The density of crystals that contain silicon and a search for a target value

Which of 11 crystals that contain silicon has a density of 13.48 g/cm³, within 0.20 g/cm³? I calculate the density with r2SCAN in the unnamed plane-wave code, one candidate at a time. As a guide, here is the known mean atomic mass of each candidate.

| candidate | structure | mean atomic mass (u) |
|---|---|---|
| PdPtSi4 | Fdd2 | 69 |
| Si9GeSnC | Cm | 38 |
| LiSi2 | I4/mcm | 21 |
| Ca2SiO4 | P2_1/c | 25 |
| MgAu2SiSe3S | Cm | 89 |
| NiRuSiSn | Pmn2_1 | 77 |
| FeCoSi4 | R-3m | 38 |
| HfSiS | P4/nmm | 80 |
| W2SiC | P-6m2 | 102 |
| HfTiV2Si8 | Cm | 46 |
| Si4SnC5 | I-4m2 | 29 |

Within crystals that contain silicon, the earlier data show that a higher mean atomic mass usually means a higher density. This guides which crystal I look at next. I start with Si9GeSnC, whose density comes out as 3.23 g/cm³. Too low, so the next candidate should have a higher mean atomic mass. I pick W2SiC, with 102 u, which gives 13.49 g/cm³. So this is the crystal the search was after, and I stop here.